In this section I look among 11 crystals of space group Imm2 that contain arsenic for one whose density is 4.75 g/cm³, to within 0.09 g/cm³. Each candidate was calculated in turn with r2SCAN, using the unnamed plane-wave code. I list here the mean atomic mass of the candidates, a quantity already available for all of them.

| candidate | mean atomic mass (u) |
|---|---|
| Al5SbAs4 | 55.64 |
| AlGa2AsN2 | 44.89 |
| Al2In2Sb3As | 90.48 |
| Ga3SbAsP | 72.80 |
| In3SbAsP | 95.35 |
| AlGa2AsP2 | 50.55 |
| Ta2AsP | 116.95 |
| GaIn4As5 | 90.36 |
| In2BAs3 | 77.54 |
| Al3SbAsP | 51.43 |
| Cs3Rb2Ca2As3 | 87.46 |

Earlier results for crystals of space group Imm2 that contain arsenic show that those with a higher mean atomic mass mostly have a higher density. I use this to guide the choice of the next candidate. For Cs3Rb2Ca2As3, the first candidate, I obtain 3.81 g/cm³. This is too low, so I turned to a crystal with a higher mean atomic mass: Al2In2Sb3As, whose mean atomic mass is 90.48 u. It gives 6.00 g/cm³. The result is above the target. Moving to a lower mean atomic mass, I took GaIn4As5, at 90.36 u, which gives 5.50 g/cm³. In all, I made three runs in this search. On the evidence of those runs and of the rule by which candidates were chosen, the crystal I was seeking should have a mean atomic mass between 87.46 u and 90.36 u, but no candidate left untried lies in that interval. The closest value among my results was 5.50 g/cm³, obtained for GaIn4As5.